The question is which of 15 films that contain selenium has an ionisation energy of 4.55 eV, within 0.05 eV. The ionisation energy is calculated for one candidate at a time with PBEsol in the unnamed code. Here are the values of mean nearest-neighbour distance for the candidates, all from earlier calculations:

```
candidate,crystal structure,film,mean nearest-neighbour distance (Å)
Zn2BeTeSe2(11-20),P3m1,9.9 Å,2.33
GeSe2(110),Pa-3,9.6 Å,2.44
Zn2BeSe2S(11-20),P3m1,3.8 Å,2.19
Zn2Hg3Te4Se(11-20),R3m,8.8 Å,2.62
Pb7Se2S5(010),C2/m,8.5 Å,2.74
TeSe2(10-11),–,"10 Å, Se at the surface",2.47
Pb2SeS(110),P2/m,7.4 Å,2.74
Hg5Te2Se2S(11-20),R3m,4.4 Å,2.60
Pb3SeS2(010),Immm,9.0 Å,2.89
Ba2HfSe4(100),I4/mmm,5.1 Å,2.73
Cd5Te3Se2(100),I-4m2,6.7 Å,2.67
Mg2Cd2HgTeSe4(100),C2,4.8 Å,2.53
Al2CuAsSe2(100),I-4m2,3.9 Å,2.38
Pb5Te2Se2S(11-20),R3m,6.6 Å,2.80
Zn3Hg2SeS4(11-20),–,"8 Å, Se at the surface",2.35
```

In earlier results for films that contain selenium, those with a larger mean nearest-neighbour distance have mostly had a lower ionisation energy, and this guides the choice here. For the first candidate, Pb2SeS(110), the calculated ionisation energy is 5.04 eV. Being too high, this calls for a candidate with a mean nearest-neighbour distance that is larger. Pb3SeS2(010), at 2.89 Å, gives 4.44 eV. Following a linear estimate based on the last two results, a mean nearest-neighbour distance near 2.86 Å should hit the target. Among the candidates left, Pb5Te2Se2S(11-20) (2.80 Å) is nearest and gives 4.58 eV. This is the crystal we were looking for, so the search stops here.